Here's a search through 12 crystals that contain selenium for a minimum direct gap of 0.36 eV (tolerance 0.08 eV). Each minimum direct gap is an mBJ calculation in VASP, done one candidate at a time. The structures themselves come from an earlier relaxation with r2SCAN, not with the method used here. The mean atomic mass is already known for every candidate:

| candidate | structure | mean atomic mass (u) |
|---|---|---|
| ZnCu2GeSe4 | I-42m | 72.6 |
| In2TeSe | Fmmm | 109.1 |
| Cd2PbTe2Se | Imm2 | 127.7 |
| Zn3TeSe2 | P6_3mc | 80.3 |
| Zn2PHSe5 | P-1 | 62.0 |
| Li2ZnGeTe2Se2 | P1 | 70.6 |
| Mg2Hg2SeS3 | P3m1 | 78.1 |
| ZnHgSe2 | Pmn2_1 | 106.0 |
| CdHgTeSe | R3m | 129.9 |
| Cd4Te2SeS | Pmm2 | 102.0 |
| Mg2GaAgSe4 | I-42m | 67.8 |
| Zn3HgSeS3 | R3m | 71.5 |

Among crystals that contain selenium, the earlier data show mean atomic mass and minimum direct gap mostly moving in opposite directions: a higher mean atomic mass usually means a smaller minimum direct gap. The choice of candidates follows that. First up: ZnHgSe2, with a minimum direct gap of 1.07 eV. That's too high, so next is a crystal with a higher mean atomic mass: Cd2PbTe2Se, at 127.7 u. It gives 1.89 eV. Cd2PbTe2Se went in the opposite direction to what the mean atomic mass suggested, so the mean atomic mass is only a rough guide. Since the result is above the target, I picked a crystal with a higher mean atomic mass, CdHgTeSe with 129.9 u, and got 0.29 eV. This one meets the target of 0.36 eV, so the search ends here after three runs.